# Finding the biaxial strain in the (0001) plane that gives YGa3In2N6 (P3m1) the volume per atom we want

We now use UPET and PET-MAD-S 1.6+D3(BJ) to find out at what biaxial strain in the (0001) plane the volume per atom of YGa3In2N6 (P3m1) comes to 13.622 Å³, allowing a tolerance of 0.030 Å³. Each calculation has to use one of the settings listed here: -1.5, -0.75, 0, +0.75 and +1.5 %.

The first run, at 0 %, gives 13.752 Å³. At the moment the value is too high. It helps to recall that stretching a crystal usually gives it more volume. Following this, we choose −0.75 %, and the result is 13.615 Å³. This is within the tolerance, so the search ends here.